### The transverse strain of TaNb3B4 (Pm-3m) as a function of strain along [110] under uniaxial stress

The question for TaNb3B4 (Pm-3m) is which strain along [110] under uniaxial stress puts its transverse strain at 0.188 %, allowing 0.040 % either way. We find out with r2SCAN calculations in the unnamed code. Only the settings -1.6, -0.8, +0.8 and +1.6 % were available for the calculations.

At −1.6 %, the first calculation gives 0.425 %. The value so far is too high. Since a crystal that is stretched in one direction usually shrinks across it, the next setting should lie on the side that corrects this, so we try +0.8 %, which gives −0.201 %. Going by a straight line through the last two runs, the target lies at about −0.69 %. So the next run is at −0.8 %, the nearest possible setting, which gives 0.211 %. That is close enough to the target of 0.188 %, and the search stops after three runs.